Dependence of the mean nearest-neighbour distance of Ca2ZrTiO6 (P4/mmm) on pressure

At which pressure does Ca2ZrTiO6 (P4/mmm) attain a mean nearest-neighbour distance of 2.1016 Å, within 0.0020 Å? The question was addressed by a series of SevenNet-l3i5 calculations in SevenNet 0.13.0. Of all conceivable settings, runs are possible only at 0, 3, 6 and 9 GPa.

An initial calculation at 0 GPa resulted in 2.1324 Å. As the result is too high and pressure usually brings the atoms closer together, the search was moved accordingly. With 3 GPa, 2.1215 Å was obtained. A linear estimate from the last two results places the target near 8.5 GPa. The closest available setting is 9 GPa, which gave 2.1016 Å. The target of 2.1016 Å is thereby met within the tolerance, and the search was stopped.